The electron affinity of MgTe (wurtzite) is to be brought to 3.404 eV, within 0.010 eV, by adjusting the thickness of a film with (10-10) faces. Each run is a PBE calculation in VASP 6.6.1. Calculations are available at the following settings only: 4, 8, 12 and 16 Å.

The first calculation, at 16 Å, yields 3.433 eV.
At the extreme setting used first, the value was too high. This leaves only the settings on one side to be tried. The run at 8 Å gives 3.353 eV.
The target lies between the results at 8 Å and 16 Å, so the next run is at 12 Å, between them. It gives 3.400 eV.
This falls within the tolerance of the target, so the search ends.

All runs are summarised in the table below, in chronological order.

| thickness (Å) | electron affinity (eV) |
|---|---|
| 16 | 3.433 |
| 8 | 3.353 |
| 12 | 3.400 |